**TaNbPdS6 (single layer) and the strain along a shortest lattice vector under uniaxial stress needed for a target work function**

This search asks which strain along a shortest lattice vector under uniaxial stress gives TaNbPdS6 (single layer) a work function of 5.73 eV, to within 0.01 eV. Each step is a PBE calculation in GPAW 26.7.0. Only the settings 0, +1.5, +3 and +6 % are available for calculation.

At 0 %, the calculation returns 5.63 eV.

The search starts at an extreme setting, and the value there is too low. That leaves only one direction to go. Setting +1.5 % comes next and yields 5.68 eV.

A straight line through the last two runs reaches the target at about +3.0 %. The nearest available setting is +3 %, and it gives 5.73 eV.

That meets the target of 5.73 eV within the tolerance, so no further runs are needed.